For WSnO4 (P4/mmm), the question was at which biaxial strain in the (110) plane its mean nearest-neighbour distance would equal 2.1653 Å, to within 0.0020 Å. Runs with PBE in CP2K 2026.2 were made to answer it. The calculations were restricted to the settings -2.4, -1.2, 0, +1.2 and +2.4 %, and no other values were accessible.

Starting at -1.2 %, the first result was 2.1445 Å. The result up to this point had been too low. As stretching a crystal usually moves its atoms apart, +1.2 % lay on the side that should correct this, and it gave 2.1659 Å.

With 2.1659 Å at +1.2 %, the target was met, after two runs. Interpolation between the runs put the setting for exactly 2.1653 Å at about +1.13 %.